# Finding the share of Mn replaced by Re at which Mn3CdGe2 (P6/mmm) reaches a target density

To find the share of Mn replaced by Re that gives Mn3CdGe2 (P6/mmm) a density of 12.4 g/cm³ (within 0.2 g/cm³), I ran a series of MACE-MPA-0 calculations in MACE 0.3.16. Of all the settings one might want, only 33.3, 50, 83.3 and 100 % can actually be computed.

Starting at 33.3 %, the calculation gives 8.8 g/cm³.
The first run used a setting at one end of the range, and its value came out too low. That leaves only the settings on one side, so the next run uses 83.3 %. It gives 11.5 g/cm³.
From a straight line through the two most recent results, the target should be at about 100 %. The run at 100 %, as close as possible to that, gives 12.4 g/cm³.
This result is close enough to 12.4 g/cm³, and the search ends after three runs.